The target is a mean nearest-neighbour distance of 2.960 Å for TlBiS2 (R-3m), with a tolerance of 0.001 Å. The setting varied is the biaxial strain in the (0001) plane. Each run uses PBE in GPAW. Calculations are available only at -0.75, 0, +0.75 and +1.5 %.

A first calculation at 0 % yields 2.953 Å. A result that is too low calls for a change of setting. The change is chosen because stretching a crystal usually moves its atoms apart. +1.5 % is taken next. It yields 2.967 Å. A linear estimate from the last two runs puts the target near +0.75 %. The closest setting that can be used is +0.75 %. The run there gives 2.960 Å. The tolerance is met. The search took three runs in total.